The band gap across crystals of four elements and the search for a target value

The study searches 17 crystals of four elements for one with a band gap of 4.6 eV, within 0.2 eV. We compute the band gap for one candidate after another, using PBEsol+D3(BJ) in SIESTA 5.4.2. The crystal structures stem from an earlier PBE relaxation. For every candidate, we know the mean atomic mass in advance, as the table shows.

```
candidate    structure  mean atomic mass (u)
Zn2Al3GaO8          Cm                  29.2
AlGa2In3P6          Cm                  58.1
Al3Ga3As2P4       Pmm2                  47.0
Cs2SnPbI6       P4/mmm                 135.3
AlGa2InO6           R3                  37.7
Mg2Zn2Te3Se       Pmm2                  80.1
Si2GeCO8            P3                  22.4
Al2GaInN4           P1                  36.8
Tl2SnPbI6       P4/mmm                 149.6
AlGa2In3Sb6         Cm                 103.5
Zn5CdSeS5         P3m1                  56.5
AlGa2In3As6         Cm                  80.0
CaLi4B2O6         Pnnm                  14.3
Al3GaIn2N6        P3m1                  38.7
Al2GaInO6           R3                  33.5
AlIn2Sb2As          Pm                  95.8
CsAlBrF2          Imm2                  55.6
```

Earlier work on crystals of four elements shows the band gap mostly falling as the mean atomic mass rises, so candidates with a higher mean atomic mass are expected to have a smaller band gap.

AlGa2In3As6 comes first and gives 0.0 eV.

Too low. The next candidate, CaLi4B2O6, has a lower mean atomic mass (14.3 u) and yields 4.7 eV.

This crystal is the one the search looks for, so it ends here.